Let's find, for Al5GaN6 (P31m), the strain along [1-100] under uniaxial stress at which the volume per atom is 10.507 Å³, allowing 0.006 Å³ either way. The calculations are done with PET-MAD-S 1.6+D3(BJ) in UPET. The runs available to us cover -1, -0.5, 0, +0.5 and +1 %, and nothing in between.

First we try 0 %, which gives 10.470 Å³. We are too low at this point. The physics helps here: stretching a crystal usually gives it more volume. So we move to +1 %, and that gives 10.525 Å³. If the change were linear, the target would be at about +0.67 %. Nearest to that is +0.5 %, and the run there gives 10.497 Å³. So the search ends without a hit. +0.5 % and +1 % are neighbours, and 10.507 Å³ falls between their results, but neither is within the tolerance. The closer one is +0.5 %, at 10.497 Å³. A straight line between the two reaches 10.507 Å³ at about +0.68 %.

To keep track, the table below lists every run in the order we made them.

| strain (%) | volume per atom (Å³) |
|---|---|
| 0 | 10.470 |
| 1 | 10.525 |
| 0.5 | 10.497 |